The pressure is sought at which Mg3Al2O6 (R3m) has a mean nearest-neighbour distance of 1.884 Å, with a tolerance of 0.003 Å. Calculations with PBEsol in VASP 6.6.1 decide the question. Calculations are available only at the following settings: 0, 4, 8 and 12 GPa.

The first run, at 0 GPa, gives 1.920 Å. The current result is too high, and pressure usually brings the atoms closer together. The search therefore moves to 4 GPa. Result: 1.905 Å.

From the last two runs a linear estimate gives about 9.6 GPa, so the next run is at 8 GPa, the nearest setting to it. It returns 1.892 Å. The linear estimate based on the last two runs is 10.5 GPa. At 12 GPa, the nearest setting available, the result is 1.879 Å. Between the neighbouring settings 8 GPa and 12 GPa the result passes 1.884 Å, yet both results lie outside the tolerance. The best available setting is 12 GPa, giving 1.879 Å. A linear estimate puts the target at roughly 10.5 GPa.